Among 12 crystals of space group R-3, a crystal with an entropy at 298 K of 35 J/(K·mol of atoms), within 1 J/(K·mol of atoms), is sought. The candidates are calculated individually with PET-OMAD-S in UPET.

For each candidate, the volume per atom has already been calculated. These values are as follows.

```
candidate  volume per atom (Å³)
CaTiO3                     11.9
CdGeO3                     11.4
ZnCdC2O6                   10.3
ZnPdF6                     12.3
CaMgSi2O6                  11.1
CaSnB2O6                   11.0
ZrCdO3                     13.1
CaMgC2O6                   10.6
CdPdF6                     13.7
CdTiO3                     11.7
CaMgGe2O6                  12.3
Pd2PtTe6                   23.9
```

Earlier results for crystals of space group R-3 show that those with a larger volume per atom mostly also have a higher entropy at 298 K. This relation guides the choice of the next candidate.

The first candidate is CaSnB2O6, with an entropy at 298 K of 15 J/(K·mol of atoms). Being too low, the last result points to a larger volume per atom. CdPdF6, with 13.7 Å³, is calculated next and gives 26 J/(K·mol of atoms). Since the value falls short of the target, the next candidate has a larger volume per atom. This is Pd2PtTe6 (23.9 Å³), which yields 42 J/(K·mol of atoms). For the target of 35 J/(K·mol of atoms), the volume per atom should lie between 13.7 Å³ and 23.9 Å³, according to the results obtained and the rule applied throughout the search. No untried candidate falls within that window, and the search therefore ends here without a result. The closest value, 42 J/(K·mol of atoms), was found for Pd2PtTe6.